## Screening point defects in crystals that contain lead by defect formation energy

The task was to find, among 10 point defects in crystals that contain lead, one whose defect formation energy was 5.06 eV within 0.10 eV. Candidates were calculated one at a time with MACE-MPA-0+D3(BJ) in MACE 0.3.16.

Each candidate's outward shift of the neighbours, taken from earlier calculations, is given in the table.

| candidate | crystal structure | defect | mean outward shift of neighbours (Å) |
|---|---|---|---|
| ZrTiPb2O6 | P4mm | O vacancy (next to 2 Ti), cell of 29 atoms | 0.1 |
| BaCa2PbO | P4/mmm | Ba vacancy, cell of 29 atoms | 0.0 |
| ZrTi2Pb3O9 | Pmm2 | Pb vacancy (site 1 of 2), cell of 29 atoms | 0.1 |
| PbGeO3 | cubic perovskite | Ge vacancy, cell of 39 atoms | 0.2 |
| TaAlPb2O6 | Pmm2 | O vacancy (site 4 of 5), cell of 39 atoms | 0.1 |
| ZrHfPb2O6 | R3m | O vacancy (3-fold site), cell of 29 atoms | 0.1 |
| Cs2PbO3 | Cmcm | O vacancy (3-fold site), cell of 35 atoms | -0.2 |
| SnPbO3 | Cmcm | Sn vacancy, cell of 29 atoms | 0.3 |
| ScNbPb2O6 | Amm2 | Pb vacancy, cell of 29 atoms | 0.2 |
| TiSnPb2O6 | Amm2 | O vacancy (site 2 of 5), cell of 29 atoms | -0.3 |

The choice was guided by earlier results for point defects in crystals that contain lead: a larger outward shift of the neighbours mostly went with a higher defect formation energy. We started with the Sn vacancy in SnPbO3, which gave 7.38 eV. The value exceeded the target, so we moved to a smaller outward shift of the neighbours and took the Pb vacancy in ZrTi2Pb3O9 (0.1 Å), which gave 3.94 eV. This was too low, so the next candidate had a larger outward shift of the neighbours: the Ge vacancy in PbGeO3, at 0.2 Å. It gave 5.05 eV. This crystal was the one sought, which ended the search.